For In2AsP (P-4m2), the aim is to find the biaxial strain in the (001) plane at which the density comes to 5.169 g/cm³ within 0.010 g/cm³. Calculations with GFN1-xTB, carried out in tblite, settle the matter. Runs are possible at no settings other than -3, -1.5, 0, +1.5 and +3 %, so the question can be answered only to within the spacing of this set.

At +1.5 %, the starting point, the result is 5.065 g/cm³. It is known that stretching a crystal usually lowers its density. With the current value too low, this fixes the side on which the search must continue, and the run with −1.5 % returned 5.169 g/cm³. The result falls within the tolerance of the target, and the search is complete after two runs.